Our goal is a degree of spin polarisation near the Fermi level of 74 %, within 3 %, and the candidates are 8 crystals that contain iron. Each is calculated separately with RPBE using SIESTA. Each candidate's volume per atom is available from earlier calculations, and the table that follows sets these values side by side.

| candidate | volume per atom (Å³) |
|---|---|
| FeNiIr2 (P4/mmm) | 13.2 |
| Fe2BSb (P2_1) | 14.6 |
| La2FeBiO6 (P-6m2) | 17.0 |
| MnFePt6 (P4/mmm) | 15.4 |
| FeCo2Ni (P4/mmm) | 11.6 |
| Fe2CoPd (P4/mmm) | 13.1 |
| FePt (CsCl type) | 14.7 |
| FeNiPt2 (P4/mmm) | 14.1 |

Among crystals that contain iron, a larger volume per atom has mostly gone together with a lower degree of spin polarisation near the Fermi level in earlier results, and the search uses this to decide which candidate to try. For the first candidate, FeNiPt2, the degree of spin polarisation near the Fermi level is found to be 58 %. Since the value lies below the target, we turn to a crystal with a smaller volume per atom, namely FeNiIr2 with 13.2 Å³, and obtain 10 %. The calculation for FeNiIr2 goes against the rule of thumb, since the result moved away from the target. Other factors besides the volume per atom matter, but we continue the search. Being below the target, the result points toward a smaller volume per atom, so we calculate FeCo2Ni (11.6 Å³) and find 75 %. This crystal is therefore the one the search was looking for.